Aim: find the pressure at which TiWO5 (I4mm) has a density of 5.32 g/cm³, within 0.05 g/cm³, using PBEsol in SIESTA. We can run at 0, 5, 10 and 20 GPa only.

Starting at 0 GPa gives 4.29 g/cm³.
The current result is too low. This points to 10 GPa, because pressure raises the density, and the run at 10 GPa gives 4.63 g/cm³.
Moving further in the same direction, to 20 GPa, gives 5.30 g/cm³.
This is within tolerance of the target, so the search ends.